### Picking a crystal by density of states near the Fermi level among crystals of space group I4mm

Here's a search through 10 crystals of space group I4mm for a density of states near the Fermi level of 0.431 states/eV per atom (tolerance 0.020 states/eV per atom). Each density of states near the Fermi level is a PBEsol calculation in CP2K, done one candidate at a time. The atomic positions and cells were relaxed with PBE first, and the calculations here were run on those structures. For each candidate, the mean atomic mass is already available:

| candidate | mean atomic mass (u) |
|---|---|
| CoCuPt | 106 |
| TiCoRuSi6 | 42 |
| NiPdRuSi6 | 48 |
| TaNbW3 | 165 |
| Al2NiCuRu | 55 |
| CoPtRuSi6 | 58 |
| CoIrRuSi6 | 58 |
| Al2NiIrRu | 81 |
| Al2NiPtRu | 82 |
| Al2NiAgRu | 64 |

Among crystals of space group I4mm, the earlier data show mean atomic mass and density of states near the Fermi level mostly rising together: a higher mean atomic mass usually means a higher density of states near the Fermi level. The choice of candidates follows that.

First up: Al2NiAgRu, with a density of states near the Fermi level of 0.509 states/eV per atom. Since the result is above the target, I picked a crystal with a lower mean atomic mass, Al2NiCuRu with 55 u, and got 0.540 states/eV per atom. Al2NiCuRu went in the opposite direction to what the mean atomic mass suggested, so the mean atomic mass is only a rough guide. Since the result is above the target, I picked a crystal with a lower mean atomic mass, TiCoRuSi6 with 42 u, and got 0.442 states/eV per atom. This crystal fits 0.431 states/eV per atom, which means the search is over after three runs.